**Share of F replaced by H as a control on the band gap of LiF (rock salt)**

At which share of F replaced by H does the band gap of LiF (rock salt) come to 3.601 eV, within 0.300 eV? We answer this with PBEsol calculations in VASP. Runs are available at 0, 33.3, 50, 83.3 and 100 % and at no other setting.

Our first run uses 0 % and returns 9.087 eV. The opening run at the edge of the range returns a value above the target. That leaves settings on one side only, and 33.3 % comes next, with a result of 6.126 eV. The last two runs define a straight line that hits the target at about 62 %. We calculate at the nearest available setting, 50 %, which gives 4.833 eV. The step helps but not enough. A run further on, at 83.3 %, returns 3.696 eV. The value is close enough to the target, so the search concludes after four runs.